**Finding a target volume per atom among crystals that contain nitrogen**

The goal here is to find, among 11 crystals that contain nitrogen, one with a volume per atom of 11.4 Å³, within 0.1 Å³. Candidates were calculated one after another with r2SCAN+rVV10 in VASP. Below are the candidates with their mean atomic mass, a property known in advance.

| candidate | structure | mean atomic mass (u) |
|---|---|---|
| GaAl3N4 | P4/mmm | 26 |
| Ta2N | CdI2 type | 125 |
| Ti2SiN4 | C2/m | 26 |
| RhB2N3 | P-4m2 | 28 |
| GaN | zinc blende | 42 |
| BN | Fmm2 | 12 |
| HfN | rock salt | 96 |
| Al2GaN3 | Imm2 | 28 |
| BN | wurtzite | 12 |
| AlN | rock salt | 20 |
| Ta2PtN4 | P4/mmm | 88 |

Earlier data on crystals that contain nitrogen point the way here. Those with a higher mean atomic mass mostly show a larger volume per atom. The search begins with BN (wurtzite), which gives 5.9 Å³. The value falls short, which points to a crystal with a higher mean atomic mass. Next is Ta2N (125 u), giving 13.3 Å³. A straight-line estimate through the last two results lands at a mean atomic mass of about 96 u. Since HfN, at 96 u, is closest among the rest, it was run next and gave 11.4 Å³. That settles it. This crystal is the one looked for, after three runs in total.